# Screening crystals of four elements by band gap

Using PBE+D3(BJ) in VASP, we calculate the band gap of 10 crystals of four elements one after another until one reaches 5.53 eV within 0.10 eV. The calculations start from structures relaxed with r2SCAN. Each candidate's mean atomic mass, known in advance, appears in the table below.

| candidate | structure | mean atomic mass (u) |
|---|---|---|
| In5Sb2AsP2 | Cm | 95.45 |
| Na2La2Si3O10 | I4/mmm | 33.41 |
| KSi2BO6 | P2_12_12_1 | 20.21 |
| AlInSbP | R3m | 73.63 |
| AlCu3Ag3Sn | Pm | 82.49 |
| Si3Ge2SnC2 | Cmm2 | 46.53 |
| LaLuAl2O6 | P-3m1 | 46.38 |
| AlGaInAs3 | P3m1 | 72.72 |
| InCdS2Br | C2/m | 74.25 |
| Sr6GaBiO2 | P4/mmm | 83.64 |

Among crystals of four elements, a higher mean atomic mass mostly goes with a smaller band gap in earlier results. We use this trend to choose the next candidate.

The first candidate, InCdS2Br, gives 1.44 eV.

Since the result is too low, the next candidate has a lower mean atomic mass. For Na2La2Si3O10 (33.41 u), we obtain 2.65 eV.

The value falls short of the target, and we choose KSi2BO6, whose mean atomic mass is lower at 20.21 u. It gives 5.57 eV.

With this result, the search finds the crystal that matches the target of 5.53 eV.